The question for NaCNO (R3m) is which biaxial strain in the (0001) plane gives an in-plane stress of 0.818 GPa within 0.100 GPa. Runs with PBEsol in VASP settle it. Calculations can be done at -2.4, -1.2, +1.2 and +2.4 % only, which sets the resolution of the answer.

The search begins at -1.2 %, which gives -0.492 GPa.

The current result is too low, and more stretching needs more tensile stress. The search accordingly continues with +2.4 % and obtains 0.879 GPa. This is within the tolerance, so the search stops here.